# Share of Al replaced by Ga and the lattice parameter a of AlCdBiTe (R3m)

For AlCdBiTe (R3m), which share of Al replaced by Ga gives a lattice parameter a of 7.821 Å within 0.001 Å? Calculations with PBEsol in the unnamed code decide. Only the settings 0, 33.3, 66.7 and 100 % are available for calculation.

At 100 %, the first run gives 7.817 Å.

Since the first run already sat at an end of the range and came out too low, every remaining candidate lies on one side of it. Next: 33.3 %. Result: 7.827 Å.

A straight line through the last two runs reaches the target at about 73 %. The nearest available setting is 66.7 %, which gives 7.821 Å.

That meets the target of 7.821 Å within the tolerance, so no further run is needed.